What biaxial strain in the (010) plane brings the band gap of Al4SbAs3 (Cm) to 0.82 eV, within 0.01 eV? This was settled by calculations with PBE, using GPAW. Runs can only be carried out at the following settings: -0.5, 0, +0.5 and +1 %.

A value of 0.97 eV was obtained from the first run, at 0 %. Too high a value was obtained, and one run does not show which way to go. A second run at +1 % gave 0.82 eV. With this result the target of 0.82 eV is reached within the tolerance, and the search was ended after two runs.